### Biaxial strain in the (11-20) plane needed for CdSe (wurtzite) to reach a target volume per atom

For CdSe (wurtzite), the biaxial strain in the (11-20) plane was sought at which the volume per atom equalled 28.80 Å³ to within 0.02 Å³. All runs used r2SCAN in VASP 6.6.1. No runs could be made outside the settings -1.5, -1, -0.5 and 0 %.

The starting point was 0 %. The result was 28.93 Å³.

The last result was too high. The next setting, −0.5 %, was chosen on the side indicated by the fact that stretching a crystal usually gives it more volume. It gave 28.81 Å³.

That value lay within the tolerance, and the search was closed.